The task is to find a minimum direct gap of 1.665 eV, within 0.200 eV, among 8 crystals that contain chlorine. Candidates are calculated one at a time using HSE06@PBE in GPAW. The crystal structures had been relaxed with r2SCAN before these calculations. The table below lists the mean atomic mass of each candidate, which is already known:

```
candidate      structure  mean atomic mass (u)
BaSr2Cl6             P-6                    58
RbK2SbCl6          Fm-3m                    50
CdCl2               Pbcn                    61
CsKLaAgCl6         F-43m                    63
Cs2SnPbBr2Cl4     I4/mmm                    89
Rb2Au2I5Cl            Cm                   123
Rb2AgBiCl6         Fm-3m                    70
SnPbCl2F2           P4mm                    72
```

In earlier results for crystals that contain chlorine, the mean atomic mass and the minimum direct gap mostly moved in opposite directions, with a higher mean atomic mass matching a smaller minimum direct gap. This informs which candidate comes next. We begin with RbK2SbCl6, which gives 4.171 eV. Too high. The next choice is Cs2SnPbBr2Cl4, whose mean atomic mass of 89 u is higher, and its result is 1.609 eV. This is within the tolerance, so this crystal is the one sought.